Which of 14 crystals of space group P3m1 that contain nitrogen reaches a density of 6.10 g/cm³, within 0.10 g/cm³? Candidates are calculated one after another with PET-MAD-S 1.6+D3(BJ) in UPET 0.3.1.

Known mean atomic mass for all candidates is listed below.

| candidate | mean atomic mass (u) |
|---|---|
| AlGa2In3N6 | 49.6 |
| InB2N3 | 29.7 |
| Al2GaIn3N6 | 46.0 |
| Al5GaN6 | 24.1 |
| GaAlN2 | 31.2 |
| AlGaIn2N4 | 47.8 |
| AlBPN | 20.7 |
| Ga2InN3 | 49.4 |
| GaIn3N4 | 58.8 |
| GaInAsN | 68.4 |
| ZrPbN2 | 81.6 |
| Ga2PN | 46.1 |
| YScAlN3 | 33.8 |
| ZnSiN2 | 30.4 |

The choice is guided by earlier results for crystals of space group P3m1 that contain nitrogen: where the mean atomic mass is higher, the density is mostly higher as well.

Starting with AlGa2In3N6, the calculated density is 6.26 g/cm³.

The result is above target. Next is AlGaIn2N4, with a lower mean atomic mass of 47.8 u, giving 6.08 g/cm³.

The target is met by AlGaIn2N4: 6.08 g/cm³.